Finding the share of Zn replaced by Mn that gives ZnCdO2 (Cm) a chosen volume per atom

To find where the volume per atom of ZnCdO2 (Cm) equals 15.60 Å³ within 0.05 Å³, we vary the share of Zn replaced by Mn and calculate each setting with PET-OMat-S in UPET. We compute this quantity only at 0, 33.3, 66.7 and 100 %.

At 66.7 %, the calculation yields 15.23 Å³. Being too low, this result needs a second run to indicate the direction. At 0 %, we obtain 14.58 Å³. Since the step points in the wrong direction, we reverse and calculate at 100 %, which gives 15.57 Å³. With this value inside the tolerance around the target of 15.60 Å³, the search concludes.